### Finding the biaxial strain in the (111) plane at which SrTe (rock salt) reaches a given minimum direct gap

In this exercise we look for the biaxial strain in the (111) plane at which SrTe (rock salt) has a minimum direct gap of 2.74 eV, within 0.01 eV. The calculations are done with r2SCAN in the unnamed plane-wave code. Before these calculations, the structures were relaxed with PBEsol, a different method. In this exercise the calculations can be carried out only at the settings -3.6, -2.4, -1.2 and 0 %, so the answer must be chosen from among these values.

Our first run is made at 0 %, and it gives 2.83 eV. The first run sat at the very edge of the available settings, and its value came out too high. That leaves only one direction in which to move, so the next run uses -1.2 %. The result is 2.74 eV. This falls within the tolerance, and with it the search ends after two runs in all.